# Finding the strain along [100] under uniaxial stress that gives ZrS2 (Pca2_1) a chosen transverse strain

The target is a transverse strain of 0.55 % for ZrS2 (Pca2_1), within 0.05 %, and the variable to adjust is the strain along [100] under uniaxial stress. Each run was a calculation with PET-OMAD-S in UPET 0.3.1. In practice, runs were possible at the following settings and no others: -1.5, -0.75, +0.75 and +1.5 %.

The search began with a run at -0.75 %, giving 0.27 %.

It is known that a crystal that is stretched in one direction usually shrinks across it. As the result up to this point was too low, this pointed towards -1.5 %, which gave 0.54 %. This is within the tolerance, so the search ended here.